The question is at which strain along [1-100] under uniaxial stress the uniaxial stress of ZnCdSi2O6 (R3) comes to 6.105 GPa, within 0.800 GPa. The runs use PET-OMAD-S in UPET 0.3.1. Calculations can be done at -3, -1.5, +1.5 and +3 % and at no other setting.

First run at −1.5 %. Result: −4.167 GPa. The value is too low. We know that more stretching needs more tensile stress. So we move to +1.5 %. The result is 4.118 GPa.

The value moved toward the target but did not reach it. So the run at +3 % goes further. It gives 8.139 GPa. No setting meets the tolerance. The neighbouring settings +1.5 % and +3 % give results on either side of 6.105 GPa. Neither is close enough. The closest is +1.5 %, with 4.118 GPa. A straight line between the two results reaches 6.105 GPa at about +2.2 %.